A crystal with a target minimum direct gap among crystals of space group P-3m1

This section asks which of 11 crystals of space group P-3m1 reaches a minimum direct gap of 0.71 eV, to within 0.10 eV. Candidates are calculated one by one with r2SCAN in the unnamed plane-wave code. The table below lists the volume per atom for each candidate. The values come from earlier calculations.

| candidate | volume per atom (Å³) |
|---|---|
| Pb3SeS2 | 27.56 |
| Lu2O3 | 12.68 |
| Mg3Sb2 | 26.18 |
| Mg2PbSe2S | 22.39 |
| Al2InN3 | 9.69 |
| ZrHf2O6 | 10.85 |
| Mg3Bi2 | 27.91 |
| Ba3ZrHf2O9 | 14.67 |
| Mg3P2 | 19.44 |
| Mg3As2 | 21.17 |
| GaInN2 | 13.07 |

Earlier results for crystals of space group P-3m1 show that those with a larger volume per atom mostly have a smaller minimum direct gap. This guides the choice of candidates. Beginning with Mg3As2, the calculated minimum direct gap is 1.70 eV. The result is above the target. The next candidate, Mg3Sb2, has a larger volume per atom of 26.18 Å³ and gives 1.78 eV. With Mg3Sb2, the search moved away from the target despite the rule of thumb. The volume per atom is only part of the picture. Since the result lies above the target, a crystal with a larger volume per atom is taken next: Mg3Bi2, at 27.91 Å³, which gives 0.42 eV. Line through the last two results: volume per atom ≈ 27.54 Å³. Nearest candidate left is Pb3SeS2 at 27.56 Å³. It gives 0.68 eV. With this result, the target of 0.71 eV is met within the tolerance. The crystal sought has thus been found.